## Finding the share of Ce replaced by Hf that gives CeO2 (fluorite) the wanted refractive index

At which share of Ce replaced by Hf does the refractive index of CeO2 (fluorite) reach 2.704, within 0.020? We answer this with calculations using PBEsol in VASP 6.6.1. For this question, the runs are limited to 0, 25, 50, 75 and 100 %. Other settings cannot be computed here.

The first run, at 50 %, gives 2.583.

Too low. To see which way the value moves, we need a second run, this time at 0 %. It gives 2.797.

With a straight line through the two latest results, we expect the target near 22 %. The nearest setting we have is 25 %, and there we get 2.701.

This is close enough to 2.704: 25 % gives 2.701. In total, we made three runs.